# Finding the pressure at which Tl6SiGeF14 (Cmmm) reaches a target change in volume per atom

The goal is a change in volume per atom of -6.694 % for Tl6SiGeF14 (Cmmm), within 0.400 %, by adjusting the pressure. The runs below were done with r2SCAN in VASP 6.6.1. Only the following settings can be run: 1.5, 3, 4.5 and 6 GPa.

A first run at 1.5 GPa comes out at -3.619 %.

The first run used a setting at one end of the range, and its value came out too high. That leaves only the settings on one side, so the next run uses 4.5 GPa. It gives -8.795 %.

A straight line through the last two runs reaches the target at about 3.3 GPa. The nearest available setting is 3 GPa, which gives -6.425 %.

That is within tolerance of the target, so the search stops here.